The aim is to locate the pressure for which ZnSO4 (F-43m) has a band gap of 6.766 eV, accurate to 0.020 eV, and GPAW calculations at the HSE06@PBE level serve this purpose. The crystal structures used here had previously been relaxed with PBE. It should be kept in mind that the available settings are limited to 0, 1.5, 3, 4.5 and 6 GPa.

A calculation at 0 GPa provides the starting value of 6.215 eV. A value that is too low at the very end of the range leaves only the settings on one side to be tried, and the search accordingly moved to 3 GPa, where the result was 6.556 eV.

On a linear estimate the target lies at about 4.8 GPa, and at 4.5 GPa, the nearest setting available, one obtains 6.697 eV. The last step went in the right direction but not far enough, so the next run is made further on, at 6 GPa, giving 6.821 eV. The target of 6.766 eV falls between the results for 4.5 GPa and 6 GPa, two neighbouring settings, and since neither is within the tolerance, the search concluded without a match. The closest result is that of 6 GPa, at 6.821 eV, while a straight line between the two points meets the target at about 5.3 GPa.